The aim is to find the share of Ni replaced by Pt at which Ni8Si7Ge (Pm) attains a lattice parameter b of 3.55 Å, to within 0.01 Å. Calculations with PBE in the unnamed code provide the answer. Only the settings 0, 37.5, 62.5, 87.5 and 100 % enter the calculations, so the answer must come from among them.

The first run, at 37.5 %, gives 3.48 Å. This is too low, and a single run does not show which way to go, so a second run follows at 62.5 %. It gives 3.55 Å. This meets the target of 3.55 Å within the tolerance, so no further runs are needed.